### Finding a crystal with a chosen shear modulus among crystals that contain tin

For a set of 17 crystals that contain tin, the task is to find one with a shear modulus of 51.00 GPa, within 3.00 GPa. Candidates are calculated one by one with MACE-MPA-0 in MACE 0.3.16.

The table below lists the formation energy of every candidate, taken from earlier calculations.

| candidate | structure | formation energy (eV/atom) |
|---|---|---|
| Ni3Sn2IN | R3m | 0.04 |
| MgZn3Sn2O8 | R-3m | −1.77 |
| ZnBeSn2As4 | I-42m | −0.18 |
| HfSnO3 | cubic perovskite | −2.59 |
| MgSnSeC | R3m | 0.28 |
| Ta3SnTe6 | P6_3/mcm | −0.27 |
| ZnCdSn2As4 | I-4 | −0.16 |
| AuSn | NiAs type | −0.18 |
| SiGe5Sn2Pb2 | C2 | 0.14 |
| TiSiSn2O8 | P-1 | −2.34 |
| Si3GeSn2 | F222 | 0.31 |
| La8Sn5Pb | I-4 | −0.76 |
| BaSrHfSnO6 | P4/nmm | −2.93 |
| SnC | wurtzite | 0.74 |
| InAuPd2Sn | P3m1 | −0.40 |
| CuAu2Sn3 | P-6m2 | −0.13 |
| GeSnO3 | C2/c | −1.62 |

Earlier results for crystals that contain tin show that those with a higher formation energy mostly have a lower shear modulus. This was used to guide the choice of the next candidate. We start with Si3GeSn2, which gives a shear modulus of 17.29 GPa. The value lies below the target. The next candidate, La8Sn5Pb, has a lower formation energy of −0.76 eV/atom and gives 23.34 GPa. Since the value is too low, the next candidate is MgZn3Sn2O8, with a lower formation energy of −1.77 eV/atom. Its result is 53.56 GPa. This crystal meets the target within the tolerance, which ended the search after three runs.